**A search of crystals that contain platinum for a prescribed band gap**

This entry searches 11 crystals that contain platinum for a band gap of 3.728 eV, allowing a deviation of 0.080 eV. Each candidate is calculated separately with GLLB-SC in GPAW 26.7.0. The crystal structures had previously been relaxed with PBEsol, and these calculations were made on the relaxed structures.

As a guide, the table below gives the mean atomic mass, which is known for every candidate:

| candidate | structure | mean atomic mass (u) |
|---|---|---|
| TiPtGe | half-Heusler | 105.2 |
| PdPtBr4 | Pc | 103.5 |
| Li8PtO6 | R-3 | 23.1 |
| PtI2 | P2_1/c | 149.6 |
| Mg2Pt3O8 | R-3m | 58.6 |
| HfPtGe | half-Heusler | 148.7 |
| PtH4 | I4_1md | 39.8 |
| ZrPtGe | half-Heusler | 119.6 |
| ZrPtSi | half-Heusler | 104.8 |
| K2PtI6 | P4/mnc | 115.0 |
| Ti4PdPt3Sn4 | P-43m | 113.2 |

Within crystals that contain platinum, earlier calculations show that a smaller band gap mostly accompanies a higher mean atomic mass. Candidates are chosen with this in mind.

1. Starting with PdPtBr4, one obtains a band gap of 1.930 eV.
2. A lower mean atomic mass is called for, as the last value was too low. For PtH4, with a mean atomic mass of 39.8 u, the calculation gives 3.254 eV.
3. Being too low, this result points to a crystal with a lower mean atomic mass. The choice falls on Li8PtO6 (23.1 u), which yields 3.748 eV.

Its value lies within the tolerance, and this crystal is accordingly the one that was sought. The search required three runs.